This page records a search among 14 crystals of space group P6/mmm for a transverse speed of sound of 1.9 km/s (tolerance 0.1 km/s). Each candidate was calculated individually with PET-OMat-S as implemented in UPET.

The volume per atom of each candidate is known from earlier calculations and is listed in the table below.

<table>
<tr><th>candidate</th><th>volume per atom (Å³)</th></tr>
<tr><td>HfFe6Si6</td><td>12.27</td></tr>
<tr><td>MgCu2</td><td>14.47</td></tr>
<tr><td>LaRu3Sn2</td><td>20.32</td></tr>
<tr><td>ThAg2</td><td>23.23</td></tr>
<tr><td>Hf</td><td>22.26</td></tr>
<tr><td>BaGa2</td><td>29.47</td></tr>
<tr><td>ZrCo3P2</td><td>12.49</td></tr>
<tr><td>ScNi3B2</td><td>10.45</td></tr>
<tr><td>YPd4B</td><td>16.19</td></tr>
<tr><td>ThV2H2</td><td>12.99</td></tr>
<tr><td>YGa2</td><td>21.14</td></tr>
<tr><td>CaZrCo10</td><td>13.39</td></tr>
<tr><td>LaPd2Si3</td><td>17.53</td></tr>
<tr><td>NbB2</td><td>9.35</td></tr>
</table>

In earlier results for crystals of space group P6/mmm, crystals with a larger volume per atom have mostly shown a lower transverse speed of sound. This observation is used to choose among the candidates.

The search begins with YPd4B, which gives 2.4 km/s. The next candidate is LaRu3Sn2, selected for its larger volume per atom of 20.32 Å³, since the previous value was too high. Its result is 2.4 km/s. To lower the result, a candidate with a larger volume per atom is needed. ThAg2, at 23.23 Å³, gives 1.7 km/s. Linear estimate from the last two points: target at a volume per atom of about 22.40 Å³. Closest remaining candidate: Hf, at 22.26 Å³. Result: 2.0 km/s. This crystal meets the target within the tolerance and is the one sought.